### Which pressure gives Ba2ZrTiO6 (P4/mmm) the wanted band gap

Finding the pressure at which the band gap of Ba2ZrTiO6 (P4/mmm) is 3.85 eV, within 0.01 eV, took several GLLB-SC calculations in GPAW 26.7.0, which I describe below. Before these calculations, the structures were relaxed with PBE. I should add that I can only run the calculations at 0, 2.5, 5 and 10 GPa and at nothing in between.

At 0 GPa, the first calculation came out at 3.73 eV.

Since the starting run sat at the extreme end of the range and its result was already too low, the search could only move the other way. I tried 2.5 GPa next and got 3.79 eV.

A linear estimate from the last two runs gives roughly 5.0 GPa, and since 5 GPa is the nearest available setting, I ran that and obtained 3.85 eV.

Since this lies within the tolerance, the search was complete after three runs.

Below is the full list of those runs, kept in the order in which they were made.

| pressure (GPa) | band gap (eV) |
|---|---|
| 0 | 3.73 |
| 2.5 | 3.79 |
| 5 | 3.85 |